The problem is to find the thickness of a film with (110) faces at which the ionisation energy of GaP (zinc blende) reaches 5.349 eV, within 0.008 eV. Calculations with WC in GPAW 26.7.0 are used to answer it. Calculations are available only at the following settings: 3.8, 9.6, 15.4 and 21.1 Å.

We begin at 21.1 Å, which yields 5.318 eV. The first run was placed at one end of the range of settings, and its result came out too low. Only settings on one side are left to try, so the search moves to 15.4 Å, which gives 5.327 eV. We have moved the right way but have not yet gone far enough. A run at 3.8 Å gives 5.626 eV. The results at 3.8 Å and 15.4 Å lie on either side of the target, so we choose 9.6 Å, which lies between them. This gives 5.346 eV. The result is within the tolerance, so the target of 5.349 eV is met and no further runs are needed.